# Screening films with (100) faces that contain selenium by electron affinity

Here I try to find, out of 9 films with (100) faces that contain selenium, one whose electron affinity is 3.96 eV within 0.04 eV. Each candidate is calculated separately with PBEsol in GPAW. Earlier calculations provide the band gap for each candidate, as follows.

<table>
<tr><th>candidate</th><th>crystal structure</th><th>film</th><th>band gap (eV)</th></tr>
<tr><td>Mg3TeSeS(100)</td><td>Imm2</td><td>10.7 Å</td><td>2.060</td></tr>
<tr><td>Te5Se(100)</td><td>C2</td><td>17.6 Å</td><td>0.404</td></tr>
<tr><td>Zn5Te4Se(100)</td><td>I-4</td><td>4.7 Å</td><td>1.954</td></tr>
<tr><td>Zn5SeS4(100)</td><td>Imm2</td><td>5.7 Å</td><td>2.210</td></tr>
<tr><td>Cu2GeSe2S(100)</td><td>Cmc2_1</td><td>17.3 Å</td><td>0.316</td></tr>
<tr><td>ZnCd4Se3S2(100)</td><td>Imm2</td><td>8.3 Å</td><td>1.574</td></tr>
<tr><td>MgCd2Se3(100)</td><td>I-4m2</td><td>6.4 Å</td><td>1.748</td></tr>
<tr><td>Zn2HgTe2Se(100)</td><td>Imm2</td><td>6.4 Å</td><td>1.259</td></tr>
<tr><td>ScBSe3(100)</td><td>I-4m2</td><td>3.6 Å</td><td>0.445</td></tr>
</table>

Earlier results for films with (100) faces that contain selenium show that those with a larger band gap mostly have a smaller electron affinity. I used this to choose among the candidates.

My first calculation is for ZnCd4Se3S2(100) and gives 4.26 eV.

Too high, so next comes Mg3TeSeS(100) with a larger band gap of 2.060 eV, giving 3.46 eV.

From a straight line through the last two points, the target should lie at a band gap of about 1.756 eV. Among the remaining crystals, MgCd2Se3(100) at 1.748 eV is closest. It gives 3.98 eV.

It matches the target of 3.96 eV, so the search ends with this crystal.